Which share of F replaced by H brings the lattice parameter a of TlF (single layer) to 3.60 Å, give or take 0.01 Å? The answer comes from PBE calculations in Quantum ESPRESSO 7.5. The data set covers 0, 25, 50, 75 and 100 % and no intermediate settings.

A first calculation at 50 % yields 3.78 Å.

At this point the value is too high. To find out which way to go, a run at 100 % is added, and it gives 3.60 Å.

This is within the tolerance, so the search ends here.